Using VASP with LDA, we calculate the net spin moment per atom of 11 films with (110) faces, one at a time, until one reaches 1.61 μB within 0.09 μB. Before the calculations, the structures were relaxed using PBE. Earlier calculations provide the following densities of states near the Fermi level for the candidates.

| candidate | crystal structure | film | DOS within 0.2 eV of the Fermi level (states/eV per atom) |
|---|---|---|---|
| MnFeCoPt(110) | P4mm | 8.2 Å | 0.83 |
| ScTaFeCo(110) | P4mm | 8.7 Å | 0.79 |
| Fe(110) | bcc | 22.0 Å | 1.11 |
| Co3Ni2Si5(110) | – | 10 Å, Ni at the surface | 0.78 |
| CoSi(110) | – | 10 Å, Co at the surface | 0.79 |
| CoNiSi2(110) | Pmm2 | 6.6 Å | 0.63 |
| TiFe2Mo(110) | P4/mmm | 8.3 Å | 1.19 |
| FeCo(110) | CsCl type | 12.1 Å | 0.83 |
| Fe2NiRu(110) | P4/mmm | 8.4 Å | 1.74 |
| AlFe3(110) | Fm-3m | 4.1 Å | 0.92 |
| Al2CoNi(110) | P4/mmm | 10.2 Å | 0.61 |

Among films with (110) faces, a higher density of states near the Fermi level has mostly gone with a larger net spin moment per atom in earlier results. We use this to pick candidates.

CoNiSi2(110) comes first, and its net spin moment per atom is 0.00 μB. The value is too low, and Fe(110), having a higher density of states near the Fermi level of 1.11 states/eV per atom, is therefore examined. It gives 2.20 μB. The last two results point, on a straight line, to a density of states near the Fermi level of about 0.98 states/eV per atom. The nearest remaining crystal is AlFe3(110), with 0.92 states/eV per atom, giving 1.66 μB. This crystal fits the search, and no further candidates need to be checked.